### Progress on adjusting pressure to bring the mean nearest-neighbour distance of CdS (zinc blende) to a target value

The question for CdS (zinc blende) is at which pressure its mean nearest-neighbour distance reaches 2.5194 Å, within 0.0040 Å. We answer it with r2SCAN calculations in VASP. The calculations can be done at 0, 2, 4 and 8 GPa and at no other settings.

The first run, at 0 GPa, gives 2.5475 Å. Our current value was too high. Physics helps here: pressure usually brings the atoms closer together. That fixes the side of the next setting, 2 GPa, and the run there gave 2.5218 Å. This lies close enough to the target value of 2.5194 Å, so no further runs are needed.